### Determination of the share of Hf replaced by Zr that yields a prescribed Young's modulus in Hf3AlN (Cmcm)

Calculations with PET-OMAD-S in UPET 0.3.1 are used to find the share of Hf replaced by Zr for which Hf3AlN (Cmcm) attains a Young's modulus of 190.5 GPa, to within 0.6 GPa. The settings considered here are restricted to 0, 33.3, 66.7, 83.3 and 100 %.

The first run, at 66.7 %, yields 192.2 GPa. This value is too high, and a single run does not show in which direction to proceed, so a second run is made at 83.3 %. It gives 190.8 GPa. With this value, the target of 190.5 GPa is met within the tolerance, so the search was ended after two runs.